### A target minimum direct gap among crystals of two elements

Which of 14 crystals of two elements has a minimum direct gap of 2.2 eV, within 0.2 eV? We calculated the minimum direct gap for one candidate at a time with revPBE in GPAW. Before the calculations, the structures were relaxed using PBEsol. The table lists the known mean atomic mass of every candidate.

| candidate | mean atomic mass (u) |
|---|---|
| ZrO2 (I4_1/amd) | 41.1 |
| GeO2 (P6_3/mmc) | 34.9 |
| GeO2 (I4_1/amd) | 34.9 |
| CO2 (P6_222) | 14.7 |
| ZnTe (zinc blende) | 96.5 |
| SnO2 (I4_1/amd) | 50.2 |
| GeO2 (P6_222) | 34.9 |
| TiO2 (P6_222) | 26.6 |
| SiO2 (I4_1/amd) | 20.0 |
| TiO2 (I4_1/amd) | 26.6 |
| SiO2 (P6_222) | 20.0 |
| ZnTe (wurtzite) | 96.5 |
| SiO2 (rutile) | 20.0 |
| LiBr (rock salt) | 43.4 |

The choice is guided by earlier results for crystals of two elements: in these, a higher mean atomic mass usually comes with a smaller minimum direct gap.

The search starts with SiO2 (I4_1/amd), giving 6.9 eV. The value is too high, so the next candidate, ZnTe (zinc blende), has a higher mean atomic mass (96.5 u). It yields 1.5 eV. Too low. A lower mean atomic mass should help, so SnO2 (50.2 u) comes next, giving 2.1 eV. That identifies the crystal sought, and no further candidates are needed.